The volume per atom of Y2TaNbO8 (P2) is to be brought to 11.452 Å³, within 0.040 Å³, by adjusting the pressure. All runs use LDA in SIESTA 5.4.2. Calculations are available only at the following settings: 0, 4, 8 and 12 GPa.

The run at 0 GPa returns 11.741 Å³.

At this stage the result is too high. It is known that pressure lowers the volume per atom. The search therefore moves to 8 GPa, where the value is 11.241 Å³.

A linear estimate from the last two results places the target near 4.6 GPa. At 4 GPa, the closest setting available, the value is 11.479 Å³.

The target is thereby reached within the tolerance, which ends the search after a total of three runs.